Matching a required band gap within crystals that contain scandium

Out of 13 crystals that contain scandium, I want one whose band gap comes to 1.11 eV within 0.20 eV. The calculations use LDA in FLEUR, and I do them for one candidate at a time. For each candidate I already have the mean atomic mass:

```
candidate	mean atomic mass (u)
ScZnInO4 (R3m)	41.3
Sc2InN3 (I4/mmm)	41.1
LuSc2AlO6 (R3)	38.8
ScAlO3 (cubic perovskite)	24.0
La2Sc2InN5 (C2/m)	55.3
YScAl2N4 (I-4m2)	30.5
ScZr2C3 (I4/mmm)	43.9
Y6ScGaN8 (C2/m)	47.5
YSc2N3 (I4/mmm)	36.8
YSc2AlO6 (R3)	30.2
LaSc3N (Pm-3m)	57.6
Y2ScInN4 (R-3m)	49.2
ScAlN2 (Pmmn)	25.0
```

Earlier results for crystals that contain scandium show that those with a higher mean atomic mass mostly have a smaller band gap. This relation guides the choice among the candidates.

1. The first calculation, for YSc2N3, gives a band gap of 0.00 eV.
2. The value lies below the target, which points to a lower mean atomic mass. The next candidate is YScAl2N4, with 30.5 u, and it yields 0.87 eV.
3. A straight line through the last two points gives a target mean atomic mass of roughly 28.8 u. Among those left, YSc2AlO6 is closest at 30.2 u, and its result is 4.52 eV.

After three runs, I have no candidate to propose. The results and the rule I followed point to a mean atomic mass between 30.2 u and 30.5 u for the wanted crystal, yet every untried candidate lies outside that range. Of the crystals computed, YScAl2N4 came closest, with 0.87 eV.